Selection by ionisation energy within films with (110) faces

This section reports on a search among 8 films with (110) faces for one with an ionisation energy of 5.93 eV, with a tolerance of 0.20 eV. Each candidate is calculated in turn with HSE06@PBE in GPAW 26.7.0. The geometries were not relaxed in the present calculations. They had been relaxed earlier with r2SCAN.

The band gap of each candidate is known from earlier calculations and is listed below.

```
candidate	crystal structure	film	band gap (eV)
MgSnAs2(110)	I-42d	4.3 Å	1.94
LuPO4(110)	I4_1/amd	7.2 Å	6.33
LiCl(110)	rock salt	14.3 Å	6.40
SiC(110)	zinc blende	9.2 Å, H-capped	2.99
C(110)	diamond	3.8 Å, H-capped	3.58
Sr2HfSiO6(110)	Fm-3m	5.5 Å	3.04
K2SiF6(110)	Fm-3m	8.6 Å	8.88
LiMgAs(110)	half-Heusler	8.8 Å	2.16
```

Among films with (110) faces, earlier results indicate that a larger band gap mostly goes with a higher ionisation energy. The selection of candidates is guided accordingly.

The search started from SiC(110), for which the calculated ionisation energy is 5.68 eV. The last result is too low, so a crystal with a larger band gap was taken next: Sr2HfSiO6(110), with a band gap of 3.04 eV. It gave 5.89 eV. This crystal is therefore the one sought, and the search is concluded after two runs.